Screening films that contain indium by electron affinity

This search goes through 13 films that contain indium to find one whose electron affinity is 3.67 eV, within 0.07 eV. Candidates are run one at a time with HSE06 in VASP. The relaxation of the structures was carried out with PBEsol, before the calculations reported here. Earlier calculations have already provided the band gap of these candidates. They are listed here.

```
candidate        crystal structure                    film  band gap (eV)
InN(110)               zinc blende                  14.1 Å           0.95
YSc2InN4(100)               I4/mmm                  11.6 Å           2.02
InSb(110)              zinc blende                  11.6 Å           1.18
La2ScInO6(010)              P2_1/c                   5.7 Å           4.22
NbInO4(001)                   P2/c                  10.3 Å           4.24
Ga2InSb3(100)                 Imm2                   4.4 Å           1.67
In2CS(11-20)                  P3m1                   7.6 Å           1.18
AlInSi2O7(001)                   –  9 Å, In at the surface           3.53
GaInAs2(11-20)                P3m1                  10.3 Å           1.65
In3SbAs2(11-20)               P3m1                   8.8 Å           1.40
InAs(110)              zinc blende                  12.9 Å           1.24
AlInAsP(11-20)                P3m1                   8.2 Å           2.35
ScInSO(11-20)                    –   7 Å, O at the surface           1.89
```

In earlier results for films that contain indium, the electron affinity has mostly been smaller where the band gap is larger, so the band gap serves as a guide for picking candidates. The first candidate is YSc2InN4(100), and its electron affinity comes out as 2.28 eV. The target lies above this result, so the search continues with InN(110), which has a smaller band gap of 0.95 eV. It yields 4.87 eV. A linear estimate based on the last two results points to a band gap of about 1.45 eV. The nearest candidate still available is In3SbAs2(11-20), with 1.40 eV. It gives 3.77 eV. Since the value is too high, we pick GaInAs2(11-20), whose band gap is larger at 1.65 eV. The calculation gives 3.72 eV. That settles it after four runs: this crystal is the one we were looking for.